Which of 14 crystals that contain hafnium has a refractive index at 589 nm with excitons of 2.160, within 0.020? We calculate the refractive index at 589 nm with excitons one candidate at a time with HSE06+BSE in VASP 6.6.1. Geometries were relaxed with HSE06 before the runs reported here. The candidates and their known mean atomic masses are as follows.

\begin{tabular}{lr}
\hline
candidate & mean atomic mass (u) \\
\hline
Hf2SiGeO8 (P2/c) & 48.8 \\
SrHf2PbO6 (Imm2) & 74.8 \\
SrHfO3 (R-3c) & 62.8 \\
HfO2 (Pca2\_1) & 70.2 \\
Mg2HfTiO6 (R3) & 37.1 \\
BaHf2PbO6 (Imm2) & 79.8 \\
Ba3Zr2HfO9 (P-3m1) & 61.1 \\
HfSiO4 (I4\_1/amd) & 45.1 \\
HfTiZn2O6 (R3) & 45.3 \\
HfZn2SiO6 (R3) & 43.3 \\
CaHf2PbO6 (Imm2) & 70.0 \\
Hf2CN4 (P-3m1) & 60.7 \\
HfGeO4 (I4\_1/amd) & 52.5 \\
Hf2SiSnO8 (Immm) & 52.6 \\
\hline
\end{tabular}

Guiding the search is a trend seen earlier in crystals that contain hafnium, whose members with a higher mean atomic mass mostly show a higher refractive index at 589 nm with excitons.

We start with Hf2SiSnO8, which gives 2.030.

With the result too low, we turn to SrHfO3, which has a higher mean atomic mass (62.8 u). Result: 2.062.

Too low. Moving to a higher mean atomic mass, we try CaHf2PbO6 (70.0 u) and get 2.427.

The search ends without a match. Going by the results so far and the rule that guided the search, the wanted crystal should have a mean atomic mass between 62.8 u and 70.0 u, but none of the untried candidates falls in that range. The closest result came from SrHfO3, at 2.062.